The question here concerns HfB2 (P6/mmm): what strain along [0001] under uniaxial stress brings its transverse strain to −0.15 %, give or take 0.03 %? Calculations with r2SCAN, carried out in VASP, provide the answer. For this question we are restricted to runs at -1.6, -0.8, +0.8 and +1.6 %.

A first calculation at +1.6 % returns −0.29 %. The result up to this point is too low. It is known that a crystal that is stretched in one direction usually shrinks across it, so the setting has to be shifted accordingly, and with −0.8 % the calculation gives 0.15 %. From the last two points, a straight line hits the target at about +0.84 %. Running at +0.8 %, as close as the settings allow, yields −0.15 %. That is within the tolerance around the target of −0.15 %, which brings the search to an end.